This page follows a search among 11 crystals that contain cobalt for a longitudinal speed of sound of 8.22 km/s, within 0.10 km/s. Each candidate gets its own PBEsol calculation in the unnamed plane-wave code.

We start from the mean nearest-neighbour distance of each candidate, which earlier calculations provide. These values appear in the table below.

```
candidate	mean nearest-neighbour distance (Å)
Al3Co2 (P-3m1)	2.3990
TaAlCoRh (P4mm)	2.5345
NbCo6Mo (P4/mmm)	2.5065
NbCo2 (cubic Laves)	2.4847
TiCoN2 (P3m1)	1.8969
Al4Co2AgRu (I4/mmm)	2.4767
Co2NiPt5 (I4/mmm)	2.6682
CoCu3 (Cu3Au type)	2.5052
Ta2Co (I4/mcm)	2.5440
CoAg3 (Cu3Au type)	2.7849
CoMoSi4 (P4/mmm)	2.3868
```

The choice of candidates follows earlier results for crystals that contain cobalt, in which those with a larger mean nearest-neighbour distance mostly show a lower longitudinal speed of sound. We begin with CoMoSi4 and obtain a longitudinal speed of sound of 8.04 km/s. This is too low, so we move to a crystal with a smaller mean nearest-neighbour distance: TiCoN2, with 1.8969 Å. It gives 8.22 km/s. That makes this crystal the one we want, and we stop here.